This page records a search among 15 films with (10-10) faces for a surface energy of 2.213 J/m² (tolerance 0.100 J/m²). Each candidate was calculated individually with PBE as implemented in GPAW. The following table lists the mean nearest-neighbour distance of each candidate, taken from earlier calculations.

```
candidate       crystal structure    film  mean nearest-neighbour distance (Å)
Al3Cu2(10-10)               P-3m1  10.8 Å                                2.481
BaTaS3(10-10)            P6_3/mmc  18.0 Å                                2.657
K2TiF6(10-10)               P-3m1  20.2 Å                                2.103
AlGa(10-10)                  R-3m   6.7 Å                                2.840
ZrTi2N3(10-10)              P-3m1   5.4 Å                                1.959
TiNbC2(10-10)                R-3m   3.6 Å                                2.055
Ta2C(10-10)             CdI2 type   5.4 Å                                2.127
TiWN2(10-10)                P-3m1   7.4 Å                                2.086
NbN(10-10)              NiAs type   7.7 Å                                2.152
CdSe(10-10)              wurtzite   7.6 Å                                2.602
HgSe(10-10)                P3_221  12.4 Å                                2.501
GaSe(10-10)             NiAs type  13.0 Å                                2.718
NiPdBi2(10-10)              P-3m1  14.7 Å                                2.719
MoC(10-10)              NiAs type   7.6 Å                                2.134
MgTe(10-10)              wurtzite  12.0 Å                                2.760
```

The selection is guided by earlier results for films with (10-10) faces: in these, a larger mean nearest-neighbour distance mostly goes with a lower surface energy.

1. The search begins with ZrTi2N3(10-10), which gives 2.572 J/m².
2. To lower the result, a candidate with a larger mean nearest-neighbour distance is needed. TiNbC2(10-10), at 2.055 Å, gives 2.797 J/m².
3. With TiNbC2(10-10), the result departed from the target despite the rule of thumb. Other factors besides the mean nearest-neighbour distance evidently play a part, and the search goes on. The next candidate is NbN(10-10), selected for its larger mean nearest-neighbour distance of 2.152 Å, since the previous value was too high. Its result is 2.175 J/m².

The result falls within the tolerance, so this crystal is the one that was looked for, and the search ends after three runs.